## Dependence of the strain normal to the plane of BAsO4 (I-4) on biaxial strain in the (110) plane

A target strain normal to the plane of -0.96 %, with a tolerance of 0.10 %, is set for BAsO4 (I-4). The required biaxial strain in the (110) plane is located by calculations with PBEsol in VASP. Runs are possible only at the following settings: -1.5, -0.75, +0.75 and +1.5 %.

At -1.5 %, a value of 1.00 % is obtained in the first run. Because a crystal that is stretched in a plane usually gets thinner across it, and the value so far is too high, the search was moved to +0.75 %. A value of -0.53 % was found. The last two runs, joined by a straight line, point to about +1.38 %. The nearest setting that can be used is +1.5 %, where -1.01 % is found. The target of -0.96 % is thereby met within the tolerance. No further runs are needed.